The aim is to find, among 11 crystals of space group R3m that contain sulfur, one with a transverse speed of sound of 1.670 km/s, within a tolerance of 0.050 km/s. The calculations use PET-OMat-S in UPET 0.3.1 and are done one candidate at a time. Before the search, we already know the mean atomic mass of each candidate, as listed below.

| candidate | mean atomic mass (u) |
|---|---|
| VCu3SeS3 | 52.09 |
| Cu4SeC4S3N4 | 33.34 |
| CuGeTeS | 73.96 |
| NaCrSeS | 46.50 |
| Zn3Cd2TeS4 | 67.68 |
| KCrSeS | 50.53 |
| Mg4ZnTe3S2 | 60.95 |
| LiCrSeS | 42.49 |
| ZnAlSbS | 61.55 |
| ZnBe3SeS3 | 33.45 |
| Mn2TeS | 67.38 |

The choice is guided by what earlier results show for crystals of space group R3m that contain sulfur: where the mean atomic mass is higher, the transverse speed of sound is mostly lower.

Starting with Mg4ZnTe3S2, we obtain 2.108 km/s. Since the result exceeds the target, the next choice is Zn3Cd2TeS4, whose mean atomic mass of 67.68 u is higher. It yields 2.114 km/s. Zn3Cd2TeS4 moves the result away from the target, against what its mean atomic mass would suggest. The search continues with this in mind. Since the result exceeds the target, the next choice is CuGeTeS, whose mean atomic mass of 73.96 u is higher. It yields 1.698 km/s. The search therefore ends with this crystal.